We seek the pressure at which Au2SiP2 (Cmcm) attains a density of 8.525 g/cm³ to within 0.020 g/cm³, determining it through r2SCAN calculations in the unnamed plane-wave code. Calculations are available only at 0, 1.5, 3 and 4.5 GPa, so the answer has to be drawn from these settings.

The first run, at 0 GPa, gives 8.150 g/cm³. The result so far was too low, and since pressure raises the density, the next run used 3 GPa, which gave 8.405 g/cm³.

A linear estimate based on the two latest runs gives roughly 4.4 GPa, and the calculation at the closest available setting, 4.5 GPa, returns 8.524 g/cm³. This value is within the tolerance of the target, so no further runs were needed, and the search was complete after three runs.